Crystals that contain tin: screening by maximum zone-centre phonon frequency without LO shift

Calculations with MACE-MPA-0 in MACE 0.3.16 are used to identify, among 16 crystals that contain tin, a crystal with a maximum zone-centre phonon frequency without LO shift of 151.02 cm⁻¹, within 30.00 cm⁻¹. Candidates are taken one at a time. The candidates and their volumes per atom, taken from earlier calculations, are as follows.

```
candidate       structure  volume per atom (Å³)
Si3Sn4C9             P3m1                 13.39
Si4SnC5              P3m1                 11.65
CuPd2Sn              Pmm2                 15.91
CdSnP2                R3m                 26.50
Ni6Sn2BiSb           Pmm2                 16.32
Si5Sn2Pb               Cm                 26.13
Ca2Sn        antifluorite                 35.56
BaSn2PbO6            Pmm2                 14.53
Ge7Sn5                 Cm                 28.24
PtSnPbC              P3m1                 21.51
SnSiO3                R32                 11.50
BaCaSn2O6            Amm2                 14.16
CoNi3Cu2Sn6         P-3m1                 18.02
SnSe2              rutile                 28.29
BaSrSn2S6           P-6m2                 26.14
TlSn2SbO6            Amm2                 14.46
```

The choice was guided by a trend found in earlier results for crystals that contain tin: where the volume per atom is larger, the maximum zone-centre phonon frequency without LO shift is mostly lower. Starting with PtSnPbC, the calculated value is 491.53 cm⁻¹. This result is too high, so a crystal with a larger volume per atom is taken next: SnSe2, with 28.29 Å³. It gives 168.62 cm⁻¹. This crystal is therefore the one sought.